Here we search among 14 point defects in crystals that contain barium for a crystal with a defect formation energy of 16.90 eV, give or take 0.40 eV. Each candidate is calculated separately with PBEsol in VASP 6.6.1. The outward shift of the neighbours of each candidate is already known from earlier calculations, and the table below lists it.

| candidate | crystal structure | defect | mean outward shift of neighbours (Å) |
|---|---|---|---|
| Ba2AuPtAs2 | P-6m2 | Au vacancy, cell of 23 atoms | 0.0 |
| Ba3TiMoO8 | R3m | Ba vacancy (6-fold site), cell of 25 atoms | 0.1 |
| Ba2ZnWO6 | Fm-3m | W-on-Zn antisite, cell of 40 atoms | -0.1 |
| Ba2ZrTiO6 | Fm-3m | Ba vacancy, cell of 39 atoms | 0.1 |
| BaSrNiAsO6 | F-43m | Ba vacancy, cell of 39 atoms | 0.0 |
| BaSr4O5 | Immm | O vacancy (site 2 of 3), cell of 29 atoms | 0.1 |
| BaZn2As2 | I4/mmm | Zn-on-As antisite, cell of 25 atoms | -0.2 |
| Ba2TaAlO6 | Fm-3m | Ta vacancy, cell of 39 atoms | 0.2 |
| BaSrO2 | C2/m | Sr-on-Ba antisite, −3.6% biaxial strain in the (11-20) plane, cell of 36 atoms | -0.1 |
| BaSrPt2As2 | P-3m1 | Ba-on-Sr antisite, cell of 24 atoms | 0.0 |
| BaGaCuP2 | I-4m2 | Ga vacancy, cell of 24 atoms | -0.1 |
| BaAlAgH6 | F-43m | Ag vacancy, cell of 35 atoms | 0.1 |
| Ba2LaTlCu2O7 | Pmm2 | Cu vacancy, cell of 25 atoms | 0.1 |
| Ba2ZnMoO6 | Fm-3m | Zn vacancy, cell of 39 atoms | 0.1 |

To choose among the candidates, we rely on earlier results for point defects in crystals that contain barium. In those, a larger outward shift of the neighbours has mostly been accompanied by a higher defect formation energy. For the Ba vacancy in Ba2ZrTiO6, the first candidate, the result is 8.88 eV. The result is too low. Following our rule, we turn to the Ta vacancy in Ba2TaAlO6, which has a larger outward shift of the neighbours of 0.2 Å, and obtain 16.99 eV. This crystal therefore meets the target of 16.90 eV within the tolerance, and the search stops after two runs.